## Finding the share of Se replaced by Te that gives ZnSe (zinc blende) a desired Debye temperature

For ZnSe (zinc blende), the share of Se replaced by Te is sought at which its Debye temperature comes to 220.37 K, within 2.00 K, by means of PET-OMAD-S calculations performed with UPET. Calculations are available only at 0, 25, 50, 75 and 100 %, so the answer can be given only in terms of these settings.

At 0 %, the initial run produces 269.66 K.

The opening run used a setting at the limit of the range, and its value turned out to be too high. This left only one side of the range open, so the search moved on to 50 %, where the value was 242.51 K.

Drawing a straight line through the two most recent runs places the target at roughly 91 %, so the next run is made at the nearest available setting, 100 %, and gives 221.54 K.

Since this agrees with the target of 220.37 K within the tolerance, no further runs are needed.